The question is at which share of Ga replaced by Al the band gap of Ga2In2Se3S (P3m1) comes to 1.03 eV to within 0.03 eV. It is answered by calculations with PBE+D3(BJ) in the unnamed plane-wave code. Only the settings 0, 25, 50, 75 and 100 % are available for the calculations.

The first run is made at 50 % and gives 0.84 eV.

The result lies below the target. A single run cannot indicate the direction of change, so a second is made at 100 %, returning 1.03 eV. This is within the tolerance, and the search ends.